Here's a search for the strain along [010] under uniaxial stress at which Ti2NbWO8 (Imm2) has a density of 6.102 g/cm³ (tolerance 0.006 g/cm³). All runs are PBE, done in VASP. We can only run at -1, 0, +1 and +2 %, which means the closest match among those is the best we can report.

At 0 %, the first calculation comes out at 6.138 g/cm³. The value so far is too high. Since stretching a crystal usually lowers its density, the next setting to try is +1 %, which gave 6.100 g/cm³.

That sits within the tolerance of the target, so no further runs are needed. Total: two runs. Between the calculated settings, interpolation puts exactly 6.102 g/cm³ at around +0.95 %.